A search for a set surface energy across films that contain sodium

We search 9 films that contain sodium for a surface energy of 0.619 J/m² within 0.020 J/m², running PBEsol in the unnamed code on one candidate after another.

We already know the mean nearest-neighbour distance of each candidate from earlier calculations, listed here.

```
candidate           crystal structure    film  mean nearest-neighbour distance (Å)
Na2CeYSe4(010)                   C2/m   4.2 Å                                 2.75
NaLi2Sc3N3Cl3(010)                 Cm  10.0 Å                                 2.17
NaCrSe2(11-20)                   R-3m   5.6 Å                                 2.56
Na2Be2O3(001)                  P2_1/c   7.4 Å                                 1.78
NaPb3(111)                 Cu3Au type  11.2 Å                                 3.29
NaScZn4N4(100)                   P2/m   5.8 Å                                 2.05
Na3LiAgBr2Cl3(100)               Imm2   7.9 Å                                 2.60
Na2MnCl4(010)                    Pbam  11.8 Å                                 2.54
K2Na3Cl5(100)                  I4/mmm   8.4 Å                                 2.81
```

The choice draws on earlier results for films that contain sodium: where the mean nearest-neighbour distance is larger, the surface energy is mostly lower. Starting with NaCrSe2(11-20), we obtain 0.770 J/m². That is too high, so the next candidate has a larger mean nearest-neighbour distance: Na2CeYSe4(010), at 2.75 Å. It gives 0.618 J/m². That value meets the target, which identifies this crystal and ends the search.